Finding the biaxial strain in the (0001) plane that gives InAgO2 (R-3m) the wanted bulk modulus

The question is at which biaxial strain in the (0001) plane the bulk modulus of InAgO2 (R-3m) reaches 118.4 GPa, within 0.5 GPa. I answer it with PBEsol calculations in Quantum ESPRESSO 7.5. For this check, calculations are possible at -0.5, 0, +0.5 and +1 % only, and I cannot add intermediate settings.

At 0 % the result is 125.0 GPa. The result lies above the target. To see which way the value moves, I made a second run at −0.5 %. It comes out at 128.2 GPa. A straight line through the last two runs reaches the target at about +1.03 %. The nearest available setting is +1 %, which gives 118.7 GPa. This is close enough to the target of 118.4 GPa, and the search ends after three runs.

The table below lists every run described above, in the order I made them.

<table>
<tr><th>strain (%)</th><th>bulk modulus (GPa)</th></tr>
<tr><td>0</td><td>125.0</td></tr>
<tr><td>−0.5</td><td>128.2</td></tr>
<tr><td>1</td><td>118.7</td></tr>
</table>